We want to find the biaxial strain in the (100) plane at which the volume per atom of Hf2TiNbC4 (C2/m) comes to 11.9 Å³, to within 0.1 Å³, using r2SCAN calculations in the unnamed plane-wave code. We can run the calculation at -1.6, -0.8, 0, +0.8 and +1.6 %, but not at settings between these values.

The search begins at 0 %, with a result of 11.6 Å³. Our current value was too low. Physics helps here: stretching a crystal usually gives it more volume. That fixes the side of the next setting, +0.8 %, and the run there gave 11.7 Å³. A straight line through the last two runs reaches the target at about +2.40 %. The nearest setting available is +1.6 %, and it gives 11.9 Å³. This result is inside the tolerance, so the search is complete.